Among 13 crystals of the Cu3Au type, a crystal with a minimum optical phonon frequency of 59.33 cm⁻¹, within 5.00 cm⁻¹, is sought. Candidates are calculated one after another with SevenNet-l3i5, using SevenNet 0.13.0.

The table below lists the volume per atom of each candidate, as obtained in earlier calculations.

| candidate | volume per atom (Å³) |
|---|---|
| AlFe3 | 12.1 |
| ScGa3 | 17.5 |
| Fe3Ge | 12.2 |
| YPt3 | 17.6 |
| MnAg3 | 17.3 |
| Ti3Sn | 18.1 |
| YIn3 | 25.2 |
| ZnAg3 | 17.2 |
| HfCo3 | 13.0 |
| ScAl3 | 17.4 |
| Fe3Sb | 13.6 |
| Cu3Pd | 12.8 |
| ScIn3 | 23.3 |

The choice of the next candidate is guided by earlier results for crystals of the Cu3Au type, in which a larger volume per atom is mostly accompanied by a lower minimum optical phonon frequency. Beginning with MnAg3, the calculation yields a minimum optical phonon frequency of 89.38 cm⁻¹. To bring the result down, a candidate with a larger volume per atom is needed. The next calculation is for Ti3Sn, with a volume per atom of 18.1 Å³, and gives 99.84 cm⁻¹. The result for Ti3Sn departs from the expected trend and lies further from the target. This indicates that the volume per atom alone does not govern the outcome. The search proceeds nonetheless. As the value is too high, a candidate with a larger volume per atom is selected, namely ScIn3, with 23.3 Å³. Its result is 69.92 cm⁻¹. From the last two results, a straight line gives a volume per atom of about 25.1 Å³ as the estimate for the target. The candidate closest to it among those remaining is YIn3 (25.2 Å³), for which the calculation gives 59.61 cm⁻¹. With this result inside the tolerance, the search identifies this crystal as the one sought.